The question here is at which pressure the band gap of ZnCd3S4 (P-43m) reaches 1.318 eV, within 0.009 eV. I answered it with LDA calculations in VASP 6.6.1. I could run the calculations only at the following settings: 0, 1.5, 3, 4.5 and 6 GPa.

At 0 GPa, the first calculation yielded 1.172 eV. At the extreme setting used first, the result came out too low. This left settings on one side only, and the following run, at 3 GPa, gave 1.272 eV. A straight line through the last two runs reaches the target at about 4.4 GPa. The nearest available setting is 4.5 GPa, and it gave 1.317 eV. Since this value lies within the tolerance, no further runs were needed, and the search took three runs in total.